Screening of films that contain oxygen for a given electron affinity

Among 10 films that contain oxygen, we seek one with an electron affinity of 4.610 eV within 0.100 eV. The calculations use HSE06 as implemented in VASP 6.6.1, one candidate at a time. We used structures relaxed previously with r2SCAN.

Earlier calculations give the band gap of each candidate, as listed below.

| candidate | crystal structure | film | band gap (eV) |
|---|---|---|---|
| Sc2O3(100) | C2/m | 16.9 Å | 5.5 |
| ZnO(110) | rock salt | 6.0 Å | 1.5 |
| ScAl2GaO6(10-10) | P-3m1 | 8.2 Å | 4.1 |
| NaSbO3(11-20) | R-3 | 10.7 Å | 3.8 |
| KTcO4(001) | I4_1/a | 12.6 Å | 4.8 |
| Cu2O(311) | Pn-3m | 6.4 Å | 1.8 |
| ThSO(100) | P4/nmm | 5.9 Å | 3.5 |
| PbO2(100) | rutile | 10.0 Å | 1.2 |
| LaVO4(110) | I4_1/amd | 7.9 Å | 4.4 |
| SrBi2O6(11-20) | P-31m | 11.1 Å | 2.4 |

Previous results on films that contain oxygen indicate that the electron affinity is mostly smaller where the band gap is larger. The search relies on this trend.

We compute PbO2(100) first and obtain 7.394 eV. This exceeds the target. The next candidate has a larger band gap. We choose NaSbO3(11-20), with 3.8 eV, which yields 4.436 eV. By a linear estimate, the target corresponds to a band gap of about 3.6 eV. ThSO(100), at 3.5 eV, is the nearest remaining choice. It yields 2.367 eV. Contrary to the trend, ThSO(100) takes us further from the target. This shows that the band gap does not decide everything. We continue. Since the value is below the target, we try ZnO(110), with a smaller band gap of 1.5 eV. This gives 4.613 eV. It matches 4.610 eV within the tolerance. The search ends after four runs.